Among 9 films with (0001) faces that contain silicon, we look for one with a density of states near the Fermi level of 0.491 states/eV per atom within 0.010 states/eV per atom, calculating the density of states near the Fermi level with PBE in the unnamed code for one candidate at a time.

The table below collects the mean nearest-neighbour distance of every candidate from earlier calculations.

\begin{tabular}{lrrr}
\hline
candidate & crystal structure & film & mean nearest-neighbour distance (Å) \\
\hline
TaSi2(0001) & P6\_222 & 8.8 Å & 2.5942 \\
Ti2Ta3Si10(0001) & – & 11 Å, Ti at the surface & 2.5827 \\
VSi2(0001) & P6\_422 & 4.2 Å & 2.4664 \\
Pt2Si3(0001) & P6\_3/mmc & 18.1 Å & 2.4598 \\
WSiAs(0001) & – & 9 Å, As at the surface & 2.5188 \\
Ta3Nb2Si10(0001) & – & 11 Å, Nb at the surface & 2.5853 \\
Ta3Mo2Si10(0001) & – & 11 Å, Mo at the surface & 2.5376 \\
CuWSi(0001) & – & 9 Å, Cu at the surface & 2.5195 \\
WSiSn(0001) & – & 9 Å, Sn at the surface & 2.5194 \\
\hline
\end{tabular}

The choice follows a trend from earlier results for films with (0001) faces that contain silicon: where the mean nearest-neighbour distance is larger, the density of states near the Fermi level is mostly higher as well.

We begin with Ti2Ta3Si10(0001), which gives 0.750 states/eV per atom.

The result is too high. A smaller mean nearest-neighbour distance points to WSiAs(0001), with 2.5188 Å, and the calculation gives 0.628 states/eV per atom.

To bring the result down, we take a crystal with a smaller mean nearest-neighbour distance, namely VSi2(0001) at 2.4664 Å. Its result is 0.488 states/eV per atom.

The result matches the target within the tolerance, which identifies this crystal as the one sought.